**A wanted shear modulus among crystals that contain gallium**

Here 12 crystals that contain gallium are searched for a shear modulus of 166.9 GPa, within 3.0 GPa. LDA runs in VASP 6.6.1 take them one after another. The formation energy of every candidate is known from earlier calculations and listed below.

```
candidate,structure,formation energy (eV/atom)
GaB2SbAs2,P3m1,0.17
GaIn3SbP3,R3m,-0.16
AlGa3SbP3,Pmm2,-0.31
YScGa2N4,P2/m,-1.19
AlGa2Sb3,P3m1,-0.12
AlGa3SbAs3,Pmm2,-0.26
AlGaIn2Sb2As2,Pmm2,-0.16
Ga4PN3,P-43m,-0.49
Sc2Al3GaN6,P3m1,-1.58
Al4GaP5,Imm2,-0.57
ScAl2GaO6,R3,-3.26
LiGa2Ir,Heusler,-0.54
```

In earlier results on crystals that contain gallium, formation energies and shear moduli mostly move in opposite directions: a higher formation energy, a lower shear modulus. That guides the choice.

First up: GaB2SbAs2. Result: 73.6 GPa.

Below target, so Sc2Al3GaN6 is chosen for its lower formation energy of -1.58 eV/atom. It yields 168.4 GPa.

That matches 166.9 GPa within the tolerance, so this is the crystal.